## Screening crystals with the wurtzite structure for a given band gap

Which of these 8 crystals with the wurtzite structure has a band gap of 2.2 eV, within 0.1 eV? To find out, we calculate the band gap candidate by candidate, with HSEsol in VASP. The crystal structures were not relaxed with the same method. That step had already been done with PBE.

The following table shows the mean atomic mass for all candidates, taken as known.

| candidate | mean atomic mass (u) |
|---|---|
| AlN | 20.49 |
| CdSe | 95.69 |
| CdS | 72.23 |
| InSb | 118.29 |
| CuH | 32.28 |
| CdTe | 120.00 |
| SiC | 20.05 |
| ZnS | 48.72 |

In earlier results for crystals with the wurtzite structure, crystals whose mean atomic mass is higher mostly have a band gap that is smaller. This gives us a reasonable order in which to try the candidates.

The first candidate is AlN, and its band gap comes out as 5.3 eV. The result is above the target. We therefore choose a candidate with a higher mean atomic mass, namely CdSe at 95.69 u, and obtain 1.4 eV. From a linear estimate based on the last two runs, the target should lie at a mean atomic mass near 80.26 u. The closest candidate left is CdS, with 72.23 u. Its result is 2.0 eV. We are below the target, and a crystal with a lower mean atomic mass comes next: ZnS, at 48.72 u. Its result is 3.2 eV. So the search ends without a match. Taking the results so far together with the rule that guided the search, the crystal we want should have a mean atomic mass between 48.72 u and 72.23 u, yet none of the candidates we have not tried falls in that range. The closest we came was CdS, at 2.0 eV.